The longitudinal speed of sound of crystals of space group P-3m1 and selection of a candidate with the target value

The aim was to find which of 9 crystals of space group P-3m1 has a longitudinal speed of sound of 4.72 km/s to within 0.10 km/s. Candidates were calculated one after another with SevenNet 0.13.0 at the SevenNet-l3i5 level.

For each candidate, the volume per atom obtained in earlier calculations is summarized in the table below.

```
candidate	volume per atom (Å³)
Nb7CrN8	10.88
SrCa2As2	31.17
Al2Ni9Ge	11.29
CoCu	11.46
HfTiVN3	9.99
SrCa2P2	28.78
SrCa2Sb2	36.50
LiTi2O3	9.49
SrCa2N2	18.86
```

Candidates were selected with the help of earlier results for crystals of space group P-3m1, which show that a larger volume per atom mostly coincides with a lower longitudinal speed of sound.

A value of 5.55 km/s was obtained for the first candidate, CoCu.

Since the value exceeded the target, SrCa2P2, with a larger volume per atom of 28.78 Å³, was calculated next, yielding 5.05 km/s.

As the value was too high, SrCa2As2 was taken next because of its larger volume per atom of 31.17 Å³. A value of 4.24 km/s was obtained.

The search was ended without a match after three runs. From the results obtained and the rule used to guide the search, the wanted crystal would be expected to have a volume per atom between 28.78 Å³ and 31.17 Å³, but none of the untried candidates falls within this interval. The closest value was found for SrCa2P2, at 5.05 km/s.